Here the question is which crystal among 11 crystals of space group Ama2 reaches an effective hole mass of 0.81 mₑ, within 0.02 mₑ. We calculate the effective hole mass candidate by candidate with r2SCAN in VASP.

The table below lists the band gap of every candidate, taken from earlier calculations.

| candidate | band gap (eV) |
|---|---|
| Zn2AlCuTe4 | 1.058 |
| MgAg2SnS4 | 0.768 |
| Ag2GePbSe4 | 1.173 |
| Ag2GePbO4 | 1.744 |
| GaInCdS4 | 1.683 |
| Mg2AlAgS4 | 1.969 |
| Ga4TeSeS2 | 0.360 |
| Al2Ga2SbAs2P | 1.051 |
| Zn2GaAgS4 | 0.829 |
| CdCu2SiTe4 | 0.529 |
| In2CdS4 | 1.483 |

For crystals of space group Ama2, earlier results suggest that a larger band gap mostly goes with a larger effective hole mass. This trend helps us decide which candidate to try next. Our first choice is Zn2GaAgS4. Its effective hole mass is 0.53 mₑ. That falls short of the target, so we move to Zn2AlCuTe4, which has a larger band gap of 1.058 eV. The calculation gives 0.27 mₑ. Contrary to the rule of thumb, Zn2AlCuTe4 takes us further from the target. Clearly the band gap does not decide everything, and the search goes on. Because the value is below the target, we look for a larger band gap and take GaInCdS4 (1.683 eV). Its result is 0.69 mₑ. A straight line through the last two results puts the target at a band gap of about 1.862 eV. Of the candidates left, Mg2AlAgS4 is closest, at 1.969 eV. It gives 0.82 mₑ. This matches the target of 0.81 mₑ, so the search stops after four runs.